## Solving for pressure: the lattice parameter c of Sr2ZrSnO6 (Amm2)

At which pressure does the lattice parameter c of Sr2ZrSnO6 (Amm2) reach 5.848 Å, within 0.005 Å? PBE calculations in VASP answer this. Runs are possible at 0, 2, 4 and 8 GPa, and at no other setting.

The search begins at 0 GPa, which gives 5.878 Å.

The current result is too high. We use the fact that pressure usually shortens the lattice parameters and choose 2 GPa as the next setting. This run gives 5.851 Å.

We accept this result, since it falls within the tolerance around the target 5.848 Å. The search ends after two runs.